The question here is at which pressure the density of CaGa5 (F-43m) reaches 5.476 g/cm³, within 0.009 g/cm³. Calculations with WC in SIESTA answer it. Keep in mind that we can only run the calculations at 0, 0.5, 1 and 2 GPa, so the answer has to be one of those settings.

A first run at 0 GPa gives 5.425 g/cm³. The current result is too low, and pressure raises the density. Putting those two together, the next setting to try was 0.5 GPa. It gave 5.479 g/cm³. This result is within the tolerance, which ends the search.